### Zr2SN2 (P6_3/mmc): control of the maximum zone-centre phonon frequency without LO shift by variation of the strain along [1-100] under uniaxial stress

The strain along [1-100] under uniaxial stress at which the maximum zone-centre phonon frequency without LO shift of Zr2SN2 (P6_3/mmc) reaches 653.7 cm⁻¹, within 0.6 cm⁻¹, is determined from calculations with r2SCAN in the unnamed code. Runs can be carried out at -3, -1.5, 0, +1.5 and +3 % and at no other settings.

The initial run is performed at 0 % and gives 646.8 cm⁻¹. With the value too low and the direction of change not yet known, a second setting, +1.5 %, is tried. This gives 650.2 cm⁻¹.

A straight line through the last two results reaches the target at about +3.0 %. The nearest available setting, +3 %, gives 653.7 cm⁻¹. The target value, 653.7 cm⁻¹, is thus reached within the tolerance, and the search was stopped.